For Ti (hcp), I'm looking for the thickness of a film with (10-11) faces that gives a mean nearest-neighbour distance of 2.8216 Å ± 0.0020 Å, using r2SCAN in the unnamed code. The settings we could run are 6.6, 11, 15.4 and 19.8 Å. Nothing in between was computed.

Starting point 6.6 Å, result 2.8020 Å.

First run: an extreme setting, and the value is too low. There is nothing further out in that direction, so the search moves the other way. 15.4 Å gives 2.8350 Å.

With the target bracketed by 6.6 Å and 15.4 Å, 11 Å is the next setting to try, and it gives 2.8211 Å.

Close enough to the target of 2.8216 Å. Done after three runs.